### Search for the biaxial strain in the (010) plane at which Mg2GaAgSe4 (Pmn2_1) reaches a given density

Task: find the biaxial strain in the (010) plane at which the density of Mg2GaAgSe4 (Pmn2_1) reaches 4.253 g/cm³, within 0.007 g/cm³. Each run calculates the density with r2SCAN in VASP 6.6.1. Runs are possible only at 0, +1.2, +2.4 and +3.6 %.

The search starts at 0 % with a result of 4.396 g/cm³.

The value is too high, and stretching a crystal usually lowers its density. The next setting is therefore +1.2 %, with a result of 4.348 g/cm³.

From a straight line through the last two results, the target lies near +3.6 %. At +3.6 %, the closest available setting, the result is 4.253 g/cm³.

The result lies within the tolerance of the target, and the search stops after three runs.